Matching a chosen maximum zone-centre phonon frequency without LO shift among crystals of space group Pnnm: a worked exercise

The task is to find, among 10 crystals of space group Pnnm, a crystal with a maximum zone-centre phonon frequency without LO shift of 1054.69 cm⁻¹, within 30.00 cm⁻¹. The maximum zone-centre phonon frequency without LO shift is computed for one candidate after another, using PBEsol in the unnamed code. For each candidate, the mean nearest-neighbour distance is known from earlier work. We list them here.

```json
[
  {"candidate": "FeP2", "mean nearest-neighbour distance (Å)": 2.214},
  {"candidate": "Mg2C3", "mean nearest-neighbour distance (Å)": 1.673},
  {"candidate": "GaSe", "mean nearest-neighbour distance (Å)": 2.451},
  {"candidate": "SrCl2", "mean nearest-neighbour distance (Å)": 2.869},
  {"candidate": "CaCl2", "mean nearest-neighbour distance (Å)": 2.717},
  {"candidate": "CaBr2", "mean nearest-neighbour distance (Å)": 2.867},
  {"candidate": "CaI2", "mean nearest-neighbour distance (Å)": 3.088},
  {"candidate": "OsP2", "mean nearest-neighbour distance (Å)": 2.275},
  {"candidate": "OsSb2", "mean nearest-neighbour distance (Å)": 2.624},
  {"candidate": "TiMoN2", "mean nearest-neighbour distance (Å)": 2.130}
]
```

Earlier results give us a guide for crystals of space group Pnnm. In them, the mean nearest-neighbour distance and the maximum zone-centre phonon frequency without LO shift mostly move in opposite directions. So a larger mean nearest-neighbour distance points to a lower maximum zone-centre phonon frequency without LO shift. First we take CaBr2. Its maximum zone-centre phonon frequency without LO shift is 210.99 cm⁻¹. That value is too low. A smaller mean nearest-neighbour distance should help, so we try TiMoN2 (2.130 Å). The result is 647.41 cm⁻¹. The last result lies below the target. We pick Mg2C3, since its mean nearest-neighbour distance of 1.673 Å is smaller. Its result is 1742.67 cm⁻¹. Consider the range that the search rule and the earlier results allow. The wanted mean nearest-neighbour distance lies between 1.673 Å and 2.130 Å. We check the untried candidates against this range. None of them falls inside it. The best result remains 647.41 cm⁻¹, obtained for TiMoN2.